Which pressure gives CsInCl4 (P4_2/nmc) a volume per atom of 28.1 Å³, within 0.6 Å³? Runs with PBEsol in GPAW 26.7.0 are carried out until this is settled. Each run must use one of the following settings: 0, 2, 4 and 8 GPa.

The run at 0 GPa serves as a starting point and gives 37.2 Å³.

It is known that pressure lowers the volume per atom. With the present value too high, the search therefore continues with 4 GPa, and the result is 29.7 Å³.

The value moved toward the target without reaching it. Continuing in the same direction, 8 GPa gives 26.9 Å³.

The results for the neighbouring settings 4 GPa and 8 GPa enclose the target of 28.1 Å³, but both miss the tolerance. Of the two, 8 GPa is closer, at 26.9 Å³. A linear fit between them suggests that the target would be met at about 6.3 GPa.